We look for the share of Si replaced by Sn at which the volume per atom of SiC (wurtzite) reaches 11.78 Å³ within 0.30 Å³, and answer this with PBEsol calculations in the unnamed code. Calculations are possible at 0, 33.3, 50, 83.3 and 100 % and at no intermediate or further settings.

The search begins at 0 %, where the result is 10.34 Å³. A first result below the target at the outermost setting leaves only one direction open. The search therefore turns to 50 % and finds 12.83 Å³. A straight line through the two latest results crosses the target near 29 %. We therefore calculate at 33.3 %, the nearest setting, and get 11.90 Å³. The result meets the target within the tolerance, and the search stops after three runs.